A crystal with a surface energy of 0.504 J/m², within a tolerance of 0.050 J/m², is sought among 11 films that contain magnesium. Calculations are performed one crystal at a time, with PBEsol in the unnamed plane-wave code.

For each candidate, the mean nearest-neighbour distance has been obtained in earlier calculations. These values are listed here.

| candidate | crystal structure | film | mean nearest-neighbour distance (Å) |
|---|---|---|---|
| Mg3RuC4(100) | Immm | 8.5 Å | 1.80 |
| MgAg2GeTe4(100) | I-42m | 15.8 Å | 2.65 |
| MgCd3Te4(11-20) | R3m | 9.2 Å | 2.76 |
| MgVO3(010) | Cmcm | 10.1 Å | 1.82 |
| MgO(110) | rock salt | 22.3 Å | 2.08 |
| Mg2CdHgTe4(11-20) | P3m1 | 11.4 Å | 2.76 |
| MgZnCdO3(010) | Cm | 6.6 Å | 1.94 |
| MgTa2O6(110) | Pmn2_1 | 8.9 Å | 1.87 |
| Mg3P2(11-20) | P-3m1 | 10.3 Å | 2.55 |
| MgZnHgTe3(100) | Imm2 | 6.7 Å | 2.69 |
| MgTe(10-10) | NiAs type | 18.1 Å | 2.92 |

For films that contain magnesium, earlier results indicate that the surface energy is mostly lower where the mean nearest-neighbour distance is larger. The candidates are chosen on this basis.

A first calculation for MgZnCdO3(010) gave a surface energy of 1.041 J/m².

To bring the value down, the search moved to a larger mean nearest-neighbour distance: MgO(110), with 2.08 Å, gave 2.331 J/m².

Against the expected trend, MgO(110) moved the value further from the target. Factors other than the mean nearest-neighbour distance therefore play a part, and the search goes on. As the last result is too high, MgTe(10-10), with a larger mean nearest-neighbour distance (2.92 Å), was calculated next and gave 0.512 J/m².

With this result inside the tolerance, the search among the crystals was concluded after three runs.